At what share of Se replaced by S does the lattice parameter c of Cu2HgSnSe4 (I-42m) reach 11.0207 Å, within 0.0300 Å? We answer this with MACE-MPA-0 calculations in MACE 0.3.16. The settings open to us are limited to 0, 25, 50, 75 and 100 %.

Starting at 25 %, we obtain 11.5085 Å.
That is too high, and one run does not show which way to go, so we tried 50 % next, which gives 11.3919 Å.
Since the last step did not go far enough, we went on to 75 %. It gives 11.2189 Å.
Right direction, not far enough: the run at 100 % yields 11.0350 Å.
That falls within the tolerance, which ends the search after four runs.